**Looking for the volume per atom that gives MgSe (rock salt) the wanted band gap**

At which volume per atom does the band gap of MgSe (rock salt) come to 1.88 eV, give or take 0.01 eV? We answer this with BLYP+D3(BJ) runs in the unnamed plane-wave code. The available settings are limited to 18.746, 19.137, 19.528 and 20.246 Å³, and the answer must be sought among these.

At 19.528 Å³ the first run comes out at 1.95 eV. Above target. A second run at 19.137 Å³ should show the direction. It gives 1.99 eV. From a straight line through the two latest results, the target should be near 20.21 Å³. At 20.246 Å³, the closest option, the result is 1.88 eV. This falls within the tolerance of the target, and the search ends after three runs.